## Finding the pressure that gives HfI2F2 (Cmmm) a target density

Here the goal is a density of 5.195 g/cm³ for HfI2F2 (Cmmm), to within 0.010 g/cm³, by adjusting the pressure. I did the calculations with PBE+D3(BJ) in GPAW 26.7.0. The only settings I can do runs at are 0, 0.5, 1 and 1.5 GPa.

My first run was at 0 GPa, which gives 4.982 g/cm³. So far the value is too low. We know that pressure raises the density, so the next setting I tried was 0.5 GPa. It gave 5.098 g/cm³. A linear estimate from the last two runs gives roughly 0.92 GPa, so the next run was at 1 GPa, the closest I can do, with 5.190 g/cm³. That meets the target within the tolerance, after three runs.